At which biaxial strain in its plane does the minimum optical phonon frequency of C (single layer) reach 776 cm⁻¹, within 1 cm⁻¹? We answer this with GFN1-xTB calculations in tblite. Only the settings 0, +0.8, +1.6 and +3.2 % are available, so the search is limited to these values.

Run one is at 0 %. It gives 767 cm⁻¹.

The value from the first run, made at the extreme setting, is too low. With only one direction left, we take +0.8 % next. The result is 776 cm⁻¹. This meets the target of 776 cm⁻¹ within the tolerance. The search is complete.